We search 9 sheets that contain tungsten for an energy above the bulk of 0.604 J/m², within 0.006 J/m², with one PET-OMat-S+D3(BJ) calculation in UPET per candidate.

Earlier calculations give the following values of layer spacing for the candidates.

| candidate | form | layer spacing (Å) |
|---|---|---|
| WMoTe4 | 2 layers | 6.89 |
| W2MoSeS5 | 2 layers | 6.20 |
| WMoTe2S2 | 2 layers | 6.78 |
| WMoO4 | 2 layers | 5.06 |
| W2TeSe3 | 2 layers | 6.64 |
| WMoTe3S | 3 layers | 6.79 |
| W2SeS3 | 4 layers | 6.22 |
| HfW2O8 | 3 layers | 6.21 |
| W2MoS6 | 2 layers | 6.14 |

Among sheets that contain tungsten, a larger layer spacing has mostly gone with a higher energy above the bulk in earlier results. The choice is guided by this. The first candidate, W2TeSe3, gives 0.579 J/m². Being too low, the result calls for a larger layer spacing. WMoTe4, with 6.89 Å, gives 0.603 J/m². This is the crystal sought, and the search ends.